**On the choice of strain along [001] under uniaxial stress that gives ZnS (zinc blende) a desired transverse strain**

The question here is at which strain along [001] under uniaxial stress the transverse strain of ZnS (zinc blende) reaches −0.261 %, within 0.060 %, and calculations with PET-OMAD-S in UPET 0.3.1 are used to answer it. The search is confined to the settings -1.6, -0.8, +0.8 and +1.6 %, since these are the only ones at which a run can be made.

At −0.8 %, the starting point, the result is 0.310 %. It is known that a crystal that is stretched in one direction usually shrinks across it. With the current value too high, this fixes the side on which the search must continue, and the run with +1.6 % returned −0.591 %. A linear estimate from the last two results places the target at about +0.72 %, so the next run is made at +0.8 %, the closest setting available, and gives −0.295 %. This meets the target −0.261 % within the tolerance, which concludes the search after three runs.

A complete record of the runs, listed in the order of their execution, is given in the table below.

| strain (%) | transverse strain (%) |
|---|---|
| −0.8 | 0.310 |
| 1.6 | −0.591 |
| 0.8 | −0.295 |